# Determination of the pressure at which ZrCl4 (P2/c) attains a target lattice parameter a

For ZrCl4 (P2/c), the pressure giving a lattice parameter a of 5.7500 Å, with a tolerance of 0.0300 Å, was searched for. The calculations were carried out at the PBE+D3(BJ) level using VASP. For this search, computations are limited to the settings 0, 2, 4 and 8 GPa.

The starting point was 0 GPa, for which 6.3255 Å was found.
A value that is too high has been obtained up to this point. Since pressure usually shortens the lattice parameters, the setting 2 GPa is selected next, and the result is 6.0798 Å.
A straight line through the last two runs reaches the target at about 4.7 GPa. The nearest available setting, 4 GPa, was used next and gave 5.9414 Å.
The last two results, joined by a straight line, place the target at about 6.8 GPa. At 8 GPa, the nearest setting available, 5.7661 Å was obtained.
The tolerance is met, and the search is concluded with four runs in total.